For SiC (P6_3mc), I want the pressure that puts the lattice parameter c at 10.1562 Å, within 0.0100 Å. The runs use vdW-DF in SIESTA. I could only run the calculations at 0, 5, 10 and 15 GPa.

Starting at 0 GPa, I get 10.2314 Å.
Because pressure usually shortens the lattice parameters and the current value is too high, the next setting to try is 5 GPa. It gives 10.1501 Å.
This is within the tolerance, so I stopped after two runs.